Biaxial strain in the (0001) plane as a control on the mean nearest-neighbour distance of BiSbTe2Se (R3m)

The aim here is to find the biaxial strain in the (0001) plane at which BiSbTe2Se (R3m) attains a mean nearest-neighbour distance of 3.045 Å, to within 0.001 Å. The mean nearest-neighbour distance is computed with PBE+D3(BJ) in CP2K 2026.2. It should be kept in mind that the calculations were restricted to -0.75, 0, +0.75 and +1.5 %.

We begin at -0.75 %, where the calculation yields 3.023 Å. The current value is too low, and the physics offers a clear guide here: stretching a crystal usually moves its atoms apart. Following this, the search turns to 0 %, where the value is 3.030 Å.

Fitting a straight line to the last two results gives an estimate of about +1.61 %. The nearest available choice is +1.5 %, where the calculation returns 3.045 Å. The run at +1.5 % gives 3.045 Å, which meets the target of 3.045 Å. In total, three runs were needed.